## Crystals of space group R-3c that contain oxygen screened for mean nearest-neighbour distance

To identify a crystal with a mean nearest-neighbour distance of 3.04 Å (tolerance 0.03 Å) among 12 crystals of space group R-3c that contain oxygen, candidates were calculated sequentially with PBEsol in VASP.

For all candidates the mean atomic mass is available in advance:

```
candidate  mean atomic mass (u)
NaNO3                     17.00
NdGaO3                    52.39
Cs6Cl4O                   86.84
In2O3                     55.53
Ga2O3                     37.49
LaTiO3                    46.95
Sr3ZnIrO6                 56.04
LaGaO3                    51.33
Na2Ta4O11                 55.63
SO3                       20.01
AgNO3                     33.97
Al2O3                     20.39
```

For crystals of space group R-3c that contain oxygen, earlier results indicate that a higher mean atomic mass mostly goes with a larger mean nearest-neighbour distance. The next candidate is chosen on this basis.

For SO3, the first candidate, the calculated mean nearest-neighbour distance is 1.68 Å.

Since the value is below the target, Cs6Cl4O is chosen next for its higher mean atomic mass of 86.84 u. It yields 3.06 Å.

This crystal is the one sought, and the search ends.